**Data for crystals that contain nickel: locating a given transverse speed of sound**

The aim is to find which of 15 crystals that contain nickel has a transverse speed of sound of 1.57 km/s, to within 0.03 km/s. The transverse speed of sound is calculated with EAM in LAMMPS 22 Jul 2025, one candidate at a time. Values of the mean nearest-neighbour distance for all candidates, obtained in earlier calculations, are collected in the table below.

| candidate | structure | mean nearest-neighbour distance (Å) |
|---|---|---|
| Fe2Ni2PdPt3 | Pmm2 | 2.57 |
| NiCu2Ag | P2/m | 2.65 |
| FeCoNi | Pmc2_1 | 2.50 |
| NiCu2Pt | P4/mmm | 2.52 |
| CoNiPdPt | P2/m | 2.61 |
| Fe7NiPt8 | Cmmm | 2.61 |
| Ni2Pd | P-3m1 | 2.53 |
| CoNiPt2 | Pmm2 | 2.52 |
| FeCo2Ni | I-4m2 | 2.51 |
| Co3Ni2Pt3 | Pmm2 | 2.54 |
| FeNi5Pt2 | P4/mmm | 2.53 |
| TiFeNi3Pt3 | P-4m2 | 2.56 |
| Ni2Pd | I4/mmm | 2.52 |
| CoNiPt | P2/m | 2.52 |
| Co3Ni7PdPt | Pmmm | 2.49 |

Among crystals that contain nickel, a larger mean nearest-neighbour distance has mostly gone with a lower transverse speed of sound in earlier results, and the choice of candidates is guided by this.

For CoNiPdPt, the first candidate, the transverse speed of sound comes out at 2.12 km/s. The result is above the target, which points to a crystal with a larger mean nearest-neighbour distance. NiCu2Ag, whose mean nearest-neighbour distance is 2.65 Å, gives 1.57 km/s. This crystal matches the target within the tolerance and is the one sought.